This section asks one question. What strain along [001] under uniaxial stress gives RbNaS (P4/nmm) a transverse strain of -0.355 %, within 0.030 %? Runs with r2SCAN in GPAW 26.7.0 settle it. The available settings are -1, -0.5, +0.5 and +1 %. No others can be used.

The search begins at -1 %, with a result of 0.350 %. The current result is too high. Because a crystal that is stretched in one direction usually shrinks across it, the search turned to +0.5 %, which gave -0.172 %. A linear estimate from the last two runs points to about +1.03 %. We run the closest setting, +1 %, and get -0.339 %. This is close enough to the target of -0.355 %. The search stops here.

The table shows the full set of runs in their original order.

\begin{tabular}{lr}
\hline
strain (\%) & transverse strain (\%) \\
\hline
-1 & 0.350 \\
0.5 & -0.172 \\
1 & -0.339 \\
\hline
\end{tabular}